Screening elemental crystals by Young's modulus

I am looking for a crystal among 13 elemental crystals whose Young's modulus is 197.57 GPa, within 20.00 GPa. Each candidate is calculated in turn with LDA in Quantum ESPRESSO. The following table shows the mean nearest-neighbour distance of the candidates, as obtained in earlier calculations.

```
candidate  structure  mean nearest-neighbour distance (Å)
Ta               bcc                                2.816
Fe               hcp                                2.356
Tl               bcc                                3.280
Ru               fcc                                2.649
Al          P6_3/mmc                                2.819
Si           diamond                                2.339
V                bcc                                2.535
Ge          P4_2/mnm                                2.432
Ni               fcc                                2.422
Pb               fcc                                3.445
Ir               fcc                                2.696
Mg               hcp                                3.123
Cu               fcc                                2.487
```

The choice is guided by earlier results for elemental crystals. In these, crystals with a larger mean nearest-neighbour distance mostly have a lower Young's modulus.

The calculation for Al, the first candidate, gives 80.57 GPa. The value falls short, so I move to Ru, where the mean nearest-neighbour distance is smaller (2.649 Å). It gives 539.31 GPa. A linear estimate from the last two results gives a mean nearest-neighbour distance of about 2.776 Å. The closest remaining candidate is Ta (2.816 Å). Its result is 193.92 GPa. That matches the target of 197.57 GPa, and the search stops after three runs.